Among 11 crystals of space group P-42m, you look for a band gap of 2.66 eV, with a tolerance of 0.10 eV. The calculations run one by one in VASP with r2SCAN. A separate PBE relaxation fixed the crystal structures before this step.

Here is the known mean atomic mass of each candidate.

| candidate | mean atomic mass (u) |
|---|---|
| Ga2InSbN4 | 54 |
| Zn3Cd3P4 | 66 |
| B4BiSbAs2 | 65 |
| Y4P2SeS2 | 62 |
| SiGePb2C4 | 70 |
| Y4P2Se2S | 68 |
| Zn6BeCdS8 | 48 |
| In4Sb2AsP | 101 |
| Al5Ga2InN8 | 31 |
| Ga4Sb2AsP | 79 |
| ZrHf2TiO8 | 52 |

For crystals of space group P-42m, previous calculations show that mean atomic mass and band gap mostly move in opposite directions. A higher mean atomic mass thus points to a smaller band gap, and we choose accordingly.

Al5Ga2InN8 comes first, with a band gap of 2.87 eV. Since the value exceeds the target, Zn6BeCdS8 comes next, with a higher mean atomic mass of 48 u. It gives 2.62 eV. Zn6BeCdS8 yields 2.62 eV and meets the target. This takes two runs in total.